Which biaxial strain in the (001) plane brings the mean nearest-neighbour distance of SrFe2P4O14 (P-1) to 1.634 Å, within 0.001 Å? Calculations with MACE-MPA-0 in MACE can answer this. No settings other than -3, -1.5, 0, +1.5 and +3 % can be used for the runs.

At +1.5 %, the calculation gives 1.629 Å.

Because stretching a crystal usually moves its atoms apart, and the current value is too low, the appropriate next step is +3 %. The run there gives 1.634 Å. With the result inside the tolerance, the search stops at this point.